Volume per atom of Te (P3_221) as a function of strain along [1-100] under uniaxial stress

This section describes a search for the strain along [1-100] under uniaxial stress that brings the volume per atom of Te (P3_221) to 31.60 Å³, within a tolerance of 0.02 Å³. All runs used PBEsol in GPAW. Only the settings -1.6, -0.8, 0, +0.8 and +1.6 % are accessible in these calculations.

A first run at +1.6 % gives 31.96 Å³.

At this point the value is too high. It is known that stretching a crystal usually gives it more volume. Following this, we chose +0.8 %, which gives 31.84 Å³.

Fitting a straight line to the last two points gives an estimate of about -0.80 %. The next run is at the nearest available setting, -0.8 %, and gives 31.60 Å³.

This is within the tolerance of the target, and the search ends here.